We seek a crystal with a maximum zone-centre phonon frequency without LO shift of 388.5 cm⁻¹, within 20.0 cm⁻¹, among 12 crystals with the wurtzite structure. Each candidate is calculated in turn with PBEsol, using the unnamed plane-wave code. The bulk modulus of every candidate is known from earlier calculations. The following table collects these values.

```
candidate	bulk modulus (GPa)
TaN	264.61
ZnO	144.88
CdO	102.40
BN	385.55
SnC	135.70
GeSn	53.06
WN	321.40
GePb	42.10
AlP	86.93
LaN	91.61
SiSn	61.61
SiGe	81.11
```

Earlier results for crystals with the wurtzite structure show that a higher bulk modulus mostly goes with a higher maximum zone-centre phonon frequency without LO shift. This trend guides the choice of candidates.

First, GePb is examined. Its maximum zone-centre phonon frequency without LO shift is 185.5 cm⁻¹. Too low a value calls for a higher bulk modulus. The candidate SnC, with 135.70 GPa, is calculated next and gives 637.0 cm⁻¹. Fitting a straight line through the last two results points to a bulk modulus of about 84.18 GPa. AlP is the closest candidate left, at 86.93 GPa, and gives 433.1 cm⁻¹. The last two results define a straight line that meets the target at a bulk modulus near 76.26 GPa. The candidate SiGe, with 81.11 GPa, comes closest. The calculation gives 403.6 cm⁻¹. With 403.6 cm⁻¹, SiGe meets the target. The search ended after four runs.